## Finding the pressure at which TaC (rock salt) reaches a given change in volume per atom

Our task is to locate the pressure that brings the change in volume per atom of TaC (rock salt) to -1.62 %, within 0.08 %, by means of PBEsol calculations in VASP. Runs may be carried out at 2, 4, 6 and 8 GPa, and at no other settings.

Starting at 4 GPa, we obtain -1.13 %.

The value exceeds the target, but one run does not tell us which way to proceed. We therefore try 2 GPa, which gives -0.57 %.

A straight line through the last two runs reaches the target at about 5.8 GPa. The nearest available setting is 6 GPa, which gives -1.66 %.

This lies within the tolerance of the target, and the search ends here after three runs.